The task is to find the strain along [1-100] under uniaxial stress that gives Ru6WMo (P-6m2) a volume per atom of 13.77 Å³, to within 0.01 Å³. The runs use PET-OMAD-S in UPET. Calculations are available only at the following settings: -2.25, -1.5, -0.75 and 0 %.

At 0 %, the result is 13.81 Å³.

So far the result is too high. It is known that stretching a crystal usually gives it more volume. The search therefore continues with −1.5 % and obtains 13.73 Å³.

The linear estimate from the last two runs is about −0.75 %. We take −0.75 %, the nearest setting available, and obtain 13.77 Å³.

Here the result meets the tolerance, and the search ends.